Here we search for the share of Zn replaced by Hg that gives ZnSe (zinc blende) a Poisson's ratio of 0.327, within 0.003. Each run is a calculation with PET-OMAD-S in UPET. Only the settings 0, 25, 50 and 75 % can be used for the runs, so we have to pick from this list.

At 25 %, the first calculation gives 0.320.

Too low. To see which way the value moves, we need a second run, this time at 50 %. It gives 0.335.

No setting hits the target of 0.327. It falls between the results for 25 % and 50 %, which sit next to each other, yet both miss by more than the tolerance. The nearest result comes from 25 %: 0.320. Drawing a straight line between the two gives an estimate of about 37 %.